A chosen maximum zone-centre phonon frequency without LO shift sought among crystals of three elements

Calculations with MACE-MPA-0 in MACE 0.3.16 were used to find, among 15 crystals of three elements, one whose maximum zone-centre phonon frequency without LO shift is 788 cm⁻¹, within 20 cm⁻¹. One candidate was calculated at a time.

The mean nearest-neighbour distance of each candidate is known from earlier calculations and is listed below.

```
candidate  structure  mean nearest-neighbour distance (Å)
Al2CoRu       I4/mmm                                 2.54
YGaBi2          P3m1                                 2.87
YAgO2          P-6m2                                 2.32
In2PN           P3m1                                 2.28
NiPdSn8         C222                                 2.74
CdPbSe2       I4/mcm                                 2.87
In2AsP          R-3m                                 2.79
MnFeSi4         I422                                 2.43
NaSbO3          Cmcm                                 2.08
MgAuP           Pnma                                 2.53
SiSnSe4         Cmmm                                 2.54
Pt2IN          P-4m2                                 2.23
Hf3Si3N8          R3                                 1.80
La4Te3O3        P2/m                                 2.64
Ru4Si3Sn          R3                                 2.45
```

Among crystals of three elements, earlier results indicate that the maximum zone-centre phonon frequency without LO shift is mostly lower where the mean nearest-neighbour distance is larger. This served as a guide in the search.

The search was started with Al2CoRu, which gave 360 cm⁻¹. To bring the result up, Hf3Si3N8 was taken next, as its mean nearest-neighbour distance of 1.80 Å is smaller. It gave 783 cm⁻¹. The tolerance is met, so this is the crystal that was being looked for.